**HfTi3O8 (C2/m): the biaxial strain in the (001) plane at which a target minimum direct gap is reached**

Sought is the biaxial strain in the (001) plane at which HfTi3O8 (C2/m) has a minimum direct gap of 1.803 eV (within 0.006 eV). Calculations with PBE in VASP are used for this. Only the settings 0, +1.2, +2.4 and +3.6 % can be used for the runs.

First, 0 % is tried. This gives 1.912 eV. Too high a value was returned by the first run, made at an extreme setting. This left settings on a single side, of which +1.2 % was taken next. It gave 1.859 eV. The linear estimate from the last two runs is about +2.5 %. At +2.4 %, the closest setting available, 1.825 eV is obtained. From a straight line through the last two results, the target is expected near +3.2 %. The run is made at +3.6 % and gives 1.800 eV. The target of 1.803 eV is met at +3.6 %, with 1.800 eV. Four runs were needed.

The runs described in this section are listed below in chronological order.

```
strain (%)  minimum direct gap (eV)
0                             1.912
1.2                           1.859
2.4                           1.825
3.6                           1.800
```